Adjusting the biaxial strain in the (100) plane to obtain a chosen band gap for GaAlN2 (Cm)

This part of the report searches for the biaxial strain in the (100) plane that gives GaAlN2 (Cm) a band gap of 4.00 eV, within 0.02 eV, based on calculations with HSE06@PBE in GPAW 26.7.0. These calculations start from crystal structures which had been relaxed with r2SCAN beforehand. Only the settings -0.75, 0, +0.75 and +1.5 % were available for the runs.

At +0.75 %, the first calculation gives 4.13 eV. The result is above the target, but with only one run it is not clear in which direction to change the setting, so I ran a second calculation at +1.5 %, giving 3.99 eV. This meets the target of 4.00 eV within the tolerance, which brought the search to an end. If one interpolates between the runs, the value of exactly 4.00 eV would lie at about +1.446 %.